### Setting the minimum direct gap of SrSnO3 (I4/mcm) through the biaxial strain in the (100) plane

For SrSnO3 (I4/mcm), find the biaxial strain in the (100) plane that gives a minimum direct gap of 1.679 eV, within 0.030 eV. Method PBEsol, program VASP 6.6.1. Choice of setting is restricted to -3, -1.5, 0, +1.5 and +3 %.

Run 1, at -1.5 %, gives 1.998 eV.

The value is above target. One run does not show which way to go, so -3 % is tried next, giving 2.151 eV.

The last two points, joined by a straight line, give about +1.6 %. Closest available is +1.5 %, giving 1.665 eV.

This lies within tolerance. No further runs are needed.